Finding the biaxial strain in the (0001) plane that gives BiSbTe2S (R3m) a chosen mean nearest-neighbour distance

Calculations with LDA in SIESTA 5.4.2 are used to find the biaxial strain in the (0001) plane at which BiSbTe2S (R3m) has a mean nearest-neighbour distance of 2.9203 Å. A deviation of up to 0.0020 Å is accepted. The available settings are -2, -1, 0, +1 and +2 %, and no others can be run.

The first run, at 0 %, gives 2.9285 Å. So far the result is too high. It is known that stretching a crystal usually moves its atoms apart. This points to -1 % as the next setting, which gives 2.9199 Å.

This result is close enough to the target, so no further run is needed. If one interpolates between the runs, exactly 2.9203 Å falls at about -0.95 %.